## Screening crystals that contain gallium for a target band gap

This brief searches 9 crystals that contain gallium for a band gap of 0.7 eV within 0.1 eV. Candidates are calculated one by one with PBE in FLEUR. The crystal structures had been relaxed beforehand with LDA. The table gives the known mean atomic mass for every candidate.

| candidate | structure | mean atomic mass (u) |
|---|---|---|
| GaBi | zinc blende | 139.35 |
| GaAlAs2 | Pmc2_1 | 61.64 |
| Ga3InO6 | R3 | 42.00 |
| AlGaIn2O6 | Cm | 42.23 |
| GaInAs2 | R3m | 83.60 |
| GaAlN2 | P-6m2 | 31.18 |
| Y6GaPbBC | P4mm | 83.32 |
| GaN | zinc blende | 41.87 |
| Sc2AlGaO6 | P-6m2 | 28.26 |

The choice is guided by earlier results for crystals that contain gallium: where the mean atomic mass is higher, the band gap is mostly smaller.

Candidate one is GaInAs2: 0.0 eV. The last result is too low, so a crystal with a lower mean atomic mass comes next: GaAlAs2, at 61.64 u. It gives 1.1 eV. Too high, so the search moves to a higher mean atomic mass and takes Y6GaPbBC, with 83.32 u. The result is 0.0 eV. Search closed without a match. On the results so far and the rule guiding the search, the wanted crystal should have a mean atomic mass between 61.64 u and 83.32 u, but none of the untried candidates falls within that range. The nearest result was that of GaAlAs2, at 1.1 eV.